This search examines 14 crystals that contain aluminium for a mean nearest-neighbour distance of 2.435 Å, with a tolerance of 0.030 Å. Each candidate is calculated individually with SevenNet-l3i5, using SevenNet 0.13.0.

The candidates are listed below together with their mean atomic mass, which is known beforehand.

| candidate | structure | mean atomic mass (u) |
|---|---|---|
| Al2GaAs3 | P3m1 | 58.1 |
| YAl2BiO6 | I-42m | 44.8 |
| Al2Ga2InAs5 | Cm | 68.3 |
| AlCo3 | Cu3Au type | 50.9 |
| MgAl4CdO8 | F-43m | 26.6 |
| AlInSbP | P-4m2 | 73.6 |
| Al4P2TeSe | Fmm2 | 47.1 |
| AlGa2P3 | P3m1 | 43.2 |
| YTiAl2O6 | P4/mmm | 28.7 |
| Al2Ni9Ge | P-3m1 | 54.6 |
| Mg2Al5 | I4/mmm | 26.2 |
| Al5GaAs6 | Pmm2 | 54.5 |
| YAlNi | P-62m | 58.2 |
| GaAlSb2 | C222 | 85.1 |

Earlier results for crystals that contain aluminium show that those with a higher mean atomic mass mostly have a larger mean nearest-neighbour distance. This guides the choice of candidates. For GaAlSb2, the first candidate, the mean nearest-neighbour distance comes out as 2.852 Å. This is too high, so a crystal with a lower mean atomic mass is taken next. The choice is YAlNi, with a mean atomic mass of 58.2 u, and it gives 2.692 Å. The value is above the target. A lower mean atomic mass is therefore sought, and AlGa2P3 (43.2 u) is calculated next, giving 2.375 Å. The last two results, joined by a straight line, point to a mean atomic mass of about 46.0 u. Calculation for the nearest remaining candidate, Al4P2TeSe with 47.1 u, returns 2.447 Å. This crystal therefore meets the target of 2.435 Å, and the search concludes after four runs.